The aim here is to find the biaxial strain in the (0001) plane at which WS2 (P6_3/mmc) has a minimum direct gap of 2.251 eV, give or take 0.030 eV. Each run uses PBEsol in PySCF 2.15.1. Before these calculations, the crystal structures were relaxed with PBE+D3(BJ). For this, the options are -2.4, -1.2, 0, +1.2 and +2.4 %, with nothing outside that list.

First up is 0 %, giving 1.882 eV. The result falls short of the target. To see which way to go, a second run at −1.2 % follows, giving 2.064 eV.

A straight line through the last two runs reaches the target at about −2.4 %. The nearest available setting is −2.4 %, which gives 2.260 eV. That is within tolerance of the target, so the search stops here after three runs.

All of the runs above appear in the following table, in order of execution.

```
strain (%),minimum direct gap (eV)
0,1.882
-1.2,2.064
-2.4,2.260
```